Which of 12 crystals that contain phosphorus has a density of states near the Fermi level of 1.3 states/eV per atom, within 0.1 states/eV per atom? Candidates are calculated one after another with revPBE in SIESTA 5.4.2. The crystal structures were relaxed with PBE before these calculations.

For each candidate, the known mean atomic mass is given in the following table.

```
candidate	structure	mean atomic mass (u)
CaCo2P2	I4/mmm	43.98
W2P	I4_1/amd	132.88
ZnGeSbP	Pmm2	72.69
MgOsP2	R3m	69.12
NbMnP2	P-3m1	52.45
Ni3Ru3P4	Pmm2	60.32
MgRhP2	R3m	47.29
Mo2P	I4_1/amd	74.29
TaNbP2	Pmc2_1	83.95
MgRuP2	R3m	46.83
Al2Ga2PN3	Cm	33.30
Al3GaPN3	P3m1	27.96
```

The choice is guided by a trend seen in earlier results for crystals that contain phosphorus: the mean atomic mass and the density of states near the Fermi level mostly rise together.

ZnGeSbP is calculated first, giving 0.2 states/eV per atom. This is too low, so a crystal with a higher mean atomic mass is taken next: W2P, with 132.88 u. It gives 1.3 states/eV per atom. With two runs made in total, this crystal is identified as the one sought.